**The mean nearest-neighbour distance of Cd4TeS3 (Amm2) as a function of biaxial strain in the (010) plane**

At which biaxial strain in the (010) plane does the mean nearest-neighbour distance of Cd4TeS3 (Amm2) come to 2.628 Å, within 0.001 Å? I answered this with PBE calculations in VASP. Runs can be done at 0, +1, +2 and +3 % and at no other setting.

I started at 0 %, which gave 2.607 Å. At this point the result was too low. It is known that stretching a crystal usually moves its atoms apart, and that told me which side to search on. The next setting was +2 %, with a result of 2.621 Å.

Drawing a straight line through the last two results, I expected the target near +3.0 %. The closest setting I could use was +3 %, which gave 2.628 Å. Since this lies within the tolerance, no further runs were needed. The search took three runs in total.